Locating the biaxial strain in the (001) plane at which SiGeO4 (I4_1md) attains a target band gap

We determine the biaxial strain in the (001) plane at which the band gap of SiGeO4 (I4_1md) reaches 3.274 eV to within 0.030 eV, using PBEsol calculations in GPAW. The search is restricted to the discrete settings -3, -1.5, 0, +1.5 and +3 %.

Starting at 0 %, we obtain 2.865 eV. This falls short of the target, and a single run does not indicate the direction of change, so a second run is performed at -3 %, giving 3.263 eV. This value meets the target within the tolerance, and no further calculations are required.